Calculations with SevenNet-l3i5 in SevenNet 0.13.0 were run to find the strain along [0001] under uniaxial stress that brings the volume per atom of Ti2GeC (P6_3/mmc) to 13.52 Å³, within 0.01 Å³. For this search, the permitted settings are 0, +1, +2 and +3 % and no others.

The first run, at +3 %, gives 13.67 Å³.
It is known that stretching a crystal usually gives it more volume. As the current value is too high, the next setting is +1 %, and it gives 13.52 Å³.
This lies within the tolerance, and the search ends here.